Using Quantum ESPRESSO 7.5 with LDA, I determine at which pressure the density of IrO2 (rutile) is 12.34 g/cm³, to within 0.02 g/cm³. I can run the calculations only at the following settings: 0, 3, 6, 9 and 12 GPa.

I start at 0 GPa. The result is 12.02 g/cm³. The result so far is too low. Since pressure raises the density, I move to 3 GPa, which gives 12.13 g/cm³. I estimate the target at about 8.7 GPa with a straight line through the previous two runs. Running at 9 GPa, the nearest setting, I obtain 12.34 g/cm³. The result lies within the tolerance. I end the search after three runs.

The following table records each of the runs above, in the order in which they were made.

\begin{tabular}{lr}
\hline
pressure (GPa) & density (g/cm³) \\
\hline
0 & 12.02 \\
3 & 12.13 \\
9 & 12.34 \\
\hline
\end{tabular}